Screening crystals that contain silicon by minimum direct gap

The search is for a crystal among 15 crystals that contain silicon whose minimum direct gap is 2.04 eV, within 0.20 eV. Candidates are calculated one at a time with r2SCAN in VASP 6.6.1. Before these calculations, the structures were relaxed with LDA. The mean atomic mass of each candidate is already known and is listed below.

```
candidate,mean atomic mass (u)
SiO2 (P6_222),20.03
SiC (R-3m),20.05
Zn2SiGeN4 (P2_1),35.94
SiO2 (P4_32_12),20.03
Ga2Cd3SiO8 (Cm),45.20
MgSiO3 (Pnma),20.08
Si2SnO6 (C222),30.10
Al2Cd3SiO8 (Cm),39.09
Si3GeO8 (C2),23.74
Si2Sn (P3m1),58.29
HfSi4GeN8 (R3m),33.97
SiO2 (C222_1),20.03
SiO2 (rutile),20.03
SiGe2Sn (Cm),73.01
SiGeO4 (P-42_1m),27.45
```

Among crystals that contain silicon, a higher mean atomic mass has mostly gone together with a smaller minimum direct gap in earlier results, and the choice of candidates follows this trend.

1. The calculation for the first candidate, SiO2 (P4_32_12), yields 6.37 eV.
2. The result is too high. The next candidate therefore has a higher mean atomic mass: Ga2Cd3SiO8, at 45.20 u, which gives 1.27 eV.
3. A straight line through the last two results suggests a mean atomic mass near 41.40 u. Al2Cd3SiO8, at 39.09 u, is the nearest remaining candidate and yields 1.64 eV.
4. A straight line through the last two results puts the target at a mean atomic mass of about 32.48 u. Among the crystals left, HfSi4GeN8 comes nearest, with 33.97 u, and it gives 2.13 eV.

HfSi4GeN8 meets the target with 2.13 eV, after four runs.